## Solution sheet: biaxial strain in the (0001) plane and the mean nearest-neighbour distance of GeSiC2 (P-6m2)

For GeSiC2 (P-6m2), the mean nearest-neighbour distance should be 1.8523 Å, within 0.0020 Å. Which biaxial strain in the (0001) plane gives this? PBE+D3(BJ) calculations in VASP 6.6.1 are used to find out. The available settings are -0.75, 0, +0.75 and +1.5 %, and no others.

We begin at 0 % and get 1.8251 Å. The result is too low. Recall that stretching a crystal usually moves its atoms apart. We therefore try +0.75 % and get 1.8387 Å.

A linear estimate from the last two runs gives about +1.50 %. The closest setting we can use is +1.5 %. The result is 1.8524 Å. This is within the tolerance of the target value. We stop here after three runs.